**Finding the uniaxial strain along z that gives ZnS (wurtzite) a prescribed energy above the undeformed crystal**

The energy above the undeformed crystal of ZnS (wurtzite) is to be brought to 1.1 meV/atom, with a tolerance of 0.4 meV/atom, by varying the uniaxial strain along z. All values are obtained from PBE calculations in the unnamed code. It is assumed that runs are possible at -3, -2.4, -1.8, -1.2 and -0.6 % and at no other settings.

At -1.8 %, the calculation yields 2.8 meV/atom. The next setting is fixed by the observation that the energy rises as the crystal is deformed further. As the present value is too high, the run is made at -0.6 %. It gives 0.3 meV/atom. The target is bracketed by the runs at -1.8 % and -0.6 %. At -1.2 %, which lies in between, a value of 1.3 meV/atom is obtained. The result agrees with the target within the tolerance, so the search is stopped after three runs.